Which of 9 crystals that contain gallium has a maximum atomic spin moment of 2.270 μB, to within 0.100 μB? To answer this, candidates are calculated one after another with LDA (VWN), using FLEUR. The structures used here were relaxed beforehand with PBEsol.

Earlier calculations provide the density of states near the Fermi level for every candidate, as set out in the following table.

```
candidate   structure  DOS within 0.2 eV of the Fermi level (states/eV per atom)
Ga2Fe6C        P4/mmm                                                      0.873
MnGaSe2I         P2/m                                                      0.375
CrGa4            Immm                                                      0.345
GaCo3Ge2       P6/mmm                                                      0.886
MnGaSe2Br        P2/m                                                      0.282
GaFe3      Cu3Au type                                                      0.595
V3Ga            Pm-3n                                                      1.889
Mn2GaB         Pmn2_1                                                      0.764
Mn6GaSnC2      P4/mmm                                                      0.798
```

Earlier results for crystals that contain gallium show that those with a higher density of states near the Fermi level mostly have a smaller maximum atomic spin moment, and this guides the choice of candidates.

The first candidate is V3Ga, whose maximum atomic spin moment comes out as 0.000 μB. As the value is too low, the search moved to a lower density of states near the Fermi level, taking GaCo3Ge2 (0.886 states/eV per atom). The outcome was 0.136 μB. The last result is too low, so a crystal with a lower density of states near the Fermi level was taken next: MnGaSe2Br, with a density of states near the Fermi level of 0.282 states/eV per atom. It gave 4.026 μB. The last two results, taken on a straight line, point to a density of states near the Fermi level of approximately 0.555 states/eV per atom. This is best matched among the remaining crystals by GaFe3, with 0.595 states/eV per atom. The result was 2.286 μB. This crystal is therefore the one sought, and the search is concluded after four runs.